We want to find the isotropic strain at which Al (fcc) has a shortest interatomic distance of 2.750 Å, to within 0.004 Å, using r2SCAN in the unnamed code. The settings open to us are -3, -2.5, -2, -1.5, -1, -0.5 and 0 %, and no runs are possible in between.

The search begins at 0 %, where the value is 2.824 Å. Our current value is too high. Physics points the way here: stretching the lattice lengthens the bonds. Following that, we moved to −0.5 % and obtained 2.810 Å.

The linear estimate from the last two runs is about −2.64 %. The closest setting we can use is −2.5 %, which yields 2.753 Å. With that, the result sits within the tolerance of the target, and the search closes after three runs.